Finding the pressure that gives SrTiO3 (cubic perovskite) a chosen density

The aim is to set the pressure so that SrTiO3 (cubic perovskite) reaches a density of 5.417 g/cm³, to within 0.006 g/cm³. Calculations with LDA in Quantum ESPRESSO 7.5 are used for this. The available settings are 0, 1.5, 3 and 4.5 GPa. No others can be run.

The first run is at 0 GPa. It gives 5.307 g/cm³. The result so far is too low. Physics gives a guide here: pressure raises the density. Following it, we choose 1.5 GPa and obtain 5.346 g/cm³.

A linear estimate from the last two points puts the target near 4.2 GPa. We run at 4.5 GPa, the closest setting on offer, and get 5.421 g/cm³. That lies within the tolerance. The search is complete after three runs.